# Tuning the mean nearest-neighbour distance of Al (fcc) through the thickness of a film with (001) faces

For Al (fcc), we look for the thickness of a film with (001) faces that brings the mean nearest-neighbour distance to 2.8208 Å, allowing a deviation of 0.0008 Å, and we do so by running EAM calculations in LAMMPS. In answering this, we are restricted to the settings at which a run can be made, namely 6, 8, 10 and 12 Å.

Our first run is made at 10 Å and returns 2.8302 Å. The value is above the target, but from one run alone we cannot tell in which direction to go. A second run at 6 Å gives 2.8137 Å.

Since the target falls between the values found at 6 Å and 10 Å, the next run is at 8 Å, in between, and it yields 2.8213 Å. Since this is within the tolerance of the target, the search ends at this point.